For In2AsP (Pmm2), the task is to tune the biaxial strain in the (001) plane until the density is 5.137 g/cm³ to within 0.008 g/cm³. The calculations were done with PET-OMAD-S in UPET. We can only run at 0, +1.5, +3 and +4.5 %, which means the closest match among those is the best we can report.

At 0 %, the first calculation comes out at 5.200 g/cm³. The current value is too high, and stretching a crystal usually lowers its density. That makes +3 % the sensible next step. It gave 5.083 g/cm³. Drawing a straight line through the last two results puts the target at roughly +1.6 %. The closest available setting, +1.5 %, gives 5.136 g/cm³. That sits within the tolerance of the target, so no further runs are needed. Total: three runs.